This section determines the share of Ga replaced by Lu at which AlGa3O6 (Cm) attains a formation energy of -3.301 eV/atom, with a tolerance of 0.050 eV/atom. All runs use PBEsol in VASP 6.6.1. Only the settings 0, 33.3, 66.7 and 100 % can be computed.

We begin at 33.3 %. The result is -2.563 eV/atom. This is too high. One run does not show which way to go, so a second run follows at 66.7 %. It gives -2.954 eV/atom. By a linear estimate, the target lies at about 96 %. The closest setting we can use is 100 %, which gives -3.320 eV/atom. With this result the target is met within the tolerance. In total the search took three runs.